The question for MgF2 (rutile) is at which pressure its volume per atom reaches 10.54 Å³, within 0.04 Å³. I am answering it with PET-MAD-S 1.6 calculations in UPET. I have set up calculations at 0, 2.5, 5 and 10 GPa only. Settings between these values are not possible.

I started at 0 GPa, which gives 10.80 Å³. The value so far was too high. Since pressure lowers the volume per atom, I moved to 5 GPa, on the side this points to, and obtained 10.35 Å³.

Fitting a line to the last two runs puts the target at about 2.9 GPa, so I went to 2.5 GPa as the nearest setting. It gives 10.56 Å³. That is close enough to the target of 10.54 Å³, and the search ends here.